The question here: at what strain along [010] under uniaxial stress does the transverse strain of Si3Ge2SnN8 (Pm) reach 0.340 %, within 0.030 %? We answer it with PBE calculations in VASP 6.6.1. Only the settings -2, -1, +1 and +2 % can actually be computed here.

The first run, at +1 %, gives −0.168 %. We are too low at the moment. Recall that a crystal that is stretched in one direction usually shrinks across it. Following that, we try −1 % next, which gives 0.163 %.

A straight line through the last two runs reaches the target at about −2.1 %. The nearest available setting is −2 %, and it gives 0.324 %. This lands close enough to 0.340 %, and we stop.